**Search among crystals that contain oxygen for a prescribed elastic constant C12**

The search concerns which of 12 crystals that contain oxygen has an elastic constant C12 of 191.18 GPa to within 5.00 GPa. Candidates are evaluated one by one using SevenNet-0 in SevenNet 0.13.0.

The following table lists the candidates together with their formation energy, taken from earlier calculations.

```
candidate  structure  formation energy (eV/atom)
La2TiBiO6         R3                       -2.78
Li2TaSbO6         R3                       -2.22
Na2TaNbO6         R3                       -2.57
LaYGa2O6      P4/mmm                       -2.56
ZnCuO2         P-4m2                       -0.92
ZrHfNb2O8      P-4m2                       -2.86
Sc2AlGaO6         R3                       -2.98
BaRu2PbO6     P4/mmm                       -1.35
Mg5Cd2O7      I4/mmm                       -2.15
YTaSiGeO8        I-4                       -2.67
SrCaNb2O6     P4/mmm                       -2.73
InAg3O2         R-3m                       -0.25
```

Candidates are selected on the basis that, for crystals that contain oxygen, earlier results mostly link a higher formation energy with a lower elastic constant C12. For SrCaNb2O6, chosen as the starting candidate, the elastic constant C12 is found to be 101.31 GPa. The value falls short of the target, so a candidate with a lower formation energy is chosen. For ZrHfNb2O8 (-2.86 eV/atom), 189.30 GPa is obtained. This crystal is therefore the one sought, and the search was ended after two runs.